Target minimum direct gap among crystals of three elements

The aim was to find which of 14 crystals of three elements had a minimum direct gap of 4.1 eV, within 0.2 eV. The minimum direct gap was calculated for one candidate at a time with PBE0@PBE in GPAW 26.7.0. The structures used here came from an earlier relaxation with r2SCAN+D3(BJ). Known values of the mean atomic mass for the candidates were as follows:

```
candidate	structure	mean atomic mass (u)
Ga4TeSe3	P2/m	80.4
In2SeS	P-6m2	85.2
WMoS4	Pmmn	68.0
CaH2O2	P-3m1	14.8
SnPbI6	R3	135.9
Mg3H4O5	P-3m1	13.1
Ga2SeS	R3m	62.6
In2Ge4O11	P-1	40.9
Ga5InTe6	Cm	102.4
ZnCd2Cl6	P-3m1	55.9
AgNO2	Imm2	38.5
MgSn5O6	Cm	59.5
MgH2O2	P-3m1	11.7
Al2TeSe	P3m1	65.1
```

Earlier results for crystals of three elements showed that those with a higher mean atomic mass mostly had a smaller minimum direct gap. This guided the choice of candidates. First, Mg3H4O5 was calculated: 6.8 eV. Since the value exceeded the target, Ga2SeS, with its higher mean atomic mass of 62.6 u, was taken next, giving 2.7 eV. A linear estimate from the last two results pointed to a mean atomic mass of about 45.7 u. The nearest remaining candidate was In2Ge4O11 (40.9 u), which gave 3.6 eV. A straight line through the last two results put the target at a mean atomic mass of about 28.8 u. Of the candidates left, AgNO2 came nearest, at 38.5 u, and gave 4.0 eV. This was the crystal that was sought, and the search stopped after four runs.